# Finding one of the crystals of space group P3m1 that contain antimony with the wanted transverse speed of sound

We set out to find which of 10 crystals of space group P3m1 that contain antimony has a transverse speed of sound of 2.58 km/s, within 0.05 km/s, calculating the transverse speed of sound with r2SCAN in VASP 6.6.1 for one candidate at a time. The mean atomic mass of every candidate is already known and is listed in the table below.

| candidate | mean atomic mass (u) |
|---|---|
| AlGa2SbP2 | 58.4 |
| GaIn2SbP2 | 80.5 |
| GaIn2Sb3 | 110.8 |
| Ga2SbAs | 84.0 |
| Al3SbAs2 | 58.8 |
| AlGa2Sb3 | 88.6 |
| Al2GaSbAs2 | 65.9 |
| In3SbAs2 | 102.7 |
| GaB2SbAs2 | 60.5 |
| Ga3SbAs2 | 80.1 |

Earlier results for crystals of space group P3m1 that contain antimony show that those with a higher mean atomic mass mostly have a lower transverse speed of sound, and this was used to guide the choice of candidates.

The search opened with Al2GaSbAs2, which gave 3.01 km/s. Since the value lay above the target, the next candidate was Ga3SbAs2, which has a higher mean atomic mass of 80.1 u, and its calculation returned 2.75 km/s. A straight line through the last two results puts the target at a mean atomic mass of about 89.4 u. Of the remaining candidates, AlGa2Sb3 comes nearest with 88.6 u, and it gave 2.57 km/s. That matches the target of 2.58 km/s, and the search was complete.